### What biaxial strain in the plane normal to [001] gives ZnSiP2 (chalcopyrite) the wanted pressure

I want the biaxial strain in the plane normal to [001] at which ZnSiP2 (chalcopyrite) has a pressure of −2.7 GPa, to within 0.1 GPa. The runs are PBEsol calculations in the unnamed plane-wave code. Runs are possible at -0.9, -0.63, +1.13, +3.25 and +3.72 % only, so I have to work with those points.

The first setting I try is +1.13 %. Result: −1.0 GPa.

Stretching a crystal lowers the pressure in it. With the current value too high, that points me to +3.72 %, and the run there gives −3.0 GPa.

The linear estimate from the last two runs is about +3.33 %. Nearest setting available: +3.25 %. Result: −2.7 GPa.

Close enough to −2.7 GPa. I stop the search after three runs.